## Finding a crystal with a target mean nearest-neighbour distance among crystals that contain nickel

I ask which of 11 crystals that contain nickel has a mean nearest-neighbour distance of 2.5847 Å, within 0.0100 Å, and calculate the mean nearest-neighbour distance one candidate at a time with optB88-vdW in SIESTA. I use the known mean atomic mass of the candidates, given below, to guide the search.

| candidate | structure | mean atomic mass (u) |
|---|---|---|
| Ni3PtSi2Ge2 | Pm | 71.6 |
| Ni2P2Se3S3 | R3 | 51.2 |
| NiPtGe2 | Pmn2_1 | 99.8 |
| CoNiPd2 | Cm | 82.6 |
| Co2NiCu | P4/mmm | 60.0 |
| Ni2Pd4GeSn2 | Pm | 94.8 |
| NiRuSi4 | P4/mmm | 45.4 |
| Ni3Pd3Sn2 | Pmm2 | 91.6 |
| Ti2NiCN2 | P3m1 | 32.4 |
| Ni2SnBi | P-6m2 | 111.3 |
| Ni2SiGe | P2_1/m | 54.5 |

Among crystals that contain nickel, a higher mean atomic mass has mostly gone with a larger mean nearest-neighbour distance in earlier results, and I rely on this to choose among the candidates. I start with Ni2Pd4GeSn2, whose mean nearest-neighbour distance comes out as 2.5107 Å. Since the value is too low, the next candidate should have a higher mean atomic mass. I take NiPtGe2 (99.8 u), which yields 2.4598 Å. The value for NiPtGe2 runs against the expected trend, so I cannot rely on the mean atomic mass alone. Since the value is too low, the next candidate should have a higher mean atomic mass. I take Ni2SnBi (111.3 u), which yields 2.5907 Å. The value agrees with 2.5847 Å within the tolerance, so this crystal is the answer to the search.